### Screening crystals that contain cadmium for a specified band gap

Task: search 12 crystals that contain cadmium for a band gap of 1.689 eV within 0.200 eV, running HSE06@PBE in GPAW 26.7.0 for one candidate at a time. Structures: relaxed with PBEsol before the calculations reported here. Known beforehand is the mean atomic mass of every candidate:

```
candidate	mean atomic mass (u)
SrCd3F8 (Pm-3m)	48
Mg2CdO3 (Immm)	35
Cd2PI (P3m1)	96
Cd2Ag2AsPO8 (Amm2)	48
Cs3CdCl5 (I4/mcm)	76
CdZnS2 (P-6m2)	60
Cd4Te2SeS (Pmm2)	102
ZnCdSeS (Pm)	72
HfCd2SiO6 (Cm)	53
ZnCd3SeS3 (Ima2)	72
Zn4CdTe5 (Cm)	101
Mg4CdHgAs4 (Pm)	71
```

For crystals that contain cadmium, earlier results show that those with a higher mean atomic mass mostly have a smaller band gap, so the choice follows mean atomic mass.

The first candidate is HfCd2SiO6, with a band gap of 3.599 eV. The result is above the target, so we move to a higher mean atomic mass and take Cs3CdCl5, at 76 u. Result: 5.004 eV. The value for Cs3CdCl5 is further off than before, against the rule of thumb. Mean atomic mass is not all that matters, and the search continues. Since the value is too high, Cd4Te2SeS follows, its mean atomic mass being higher at 102 u. It yields 1.235 eV. A linear estimate places the target at about 99 u in mean atomic mass. Of the remaining crystals, Zn4CdTe5 (101 u) is nearest. Result: 1.784 eV. This is the one looked for. It agrees with 1.689 eV within the tolerance.